The goal is a Debye temperature of 430.43 K, within 7.00 K. The candidates are 9 crystals that contain ruthenium. We calculate them one after the other with SevenNet-l3i5, using SevenNet 0.13.0.

For each candidate, the volume per atom is known from earlier work. Here are the values.

```
candidate   structure  volume per atom (Å³)
AlCuIrRu         P4mm                13.539
CoNiRuSi6        I4mm                13.703
CoNiRu           I4mm                11.735
RhRu11           Pmm2                13.934
InPtRuSb           Cm                19.646
Co2RhRu          P3m1                12.747
Sr2TaRuO6        C2/m                13.015
TiCo2RuSi8     P4/mmm                14.357
Al2Cu3Ru3        R-3m                13.580
```

Among crystals that contain ruthenium, the Debye temperature is mostly lower where the volume per atom is larger. This is known from earlier results. We choose candidates with it in mind. We start with InPtRuSb. Its Debye temperature comes out as 187.26 K. Too low. We move to a smaller volume per atom and choose Sr2TaRuO6, whose volume per atom is 13.015 Å³. The result is 359.33 K. The result is too low. Next comes a crystal with a smaller volume per atom. We take CoNiRu (11.735 Å³) and get 437.51 K. A straight line through the last two results reaches the target at a volume per atom of about 11.851 Å³. The nearest remaining candidate is Co2RhRu, with 12.747 Å³. We get 395.08 K. The search ends here without a match. From the results so far and the search rule, the wanted crystal should have a volume per atom between 11.735 Å³ and 12.747 Å³. No untried candidate lies in that range. The closest result was for CoNiRu, with 437.51 K.